Among 9 crystals that contain oxygen, we calculate the Debye temperature of one candidate at a time with MACE-MPA-0 in MACE 0.3.16, looking for one within 7.00 K of 246.33 K. We can start from earlier results, which give the following values of volume per atom for the candidates.

| candidate | structure | volume per atom (Å³) |
|---|---|---|
| Sc2AsPO8 | I-4m2 | 11.52 |
| Zr3Hf4TiO4 | Cm | 15.37 |
| MgGeO3 | Cm | 11.26 |
| CaPbO2 | Pmma | 17.13 |
| CuSnO3 | R3c | 11.52 |
| SnO2 | I4_1/amd | 14.12 |
| SrSbNO2 | I4/mcm | 13.68 |
| Sc2TaNbO8 | C222 | 13.59 |
| KLaRu2O6 | Amm2 | 12.66 |

Past results for crystals that contain oxygen point the way, since a larger volume per atom in these crystals has mostly come with a lower Debye temperature.

The first candidate is Zr3Hf4TiO4, with a Debye temperature of 349.70 K.

The value lies above the target. A crystal with a larger volume per atom should help, so CaPbO2 (17.13 Å³) is next, giving 242.04 K.

With this result, the search is over: this is the crystal we wanted, found after two runs.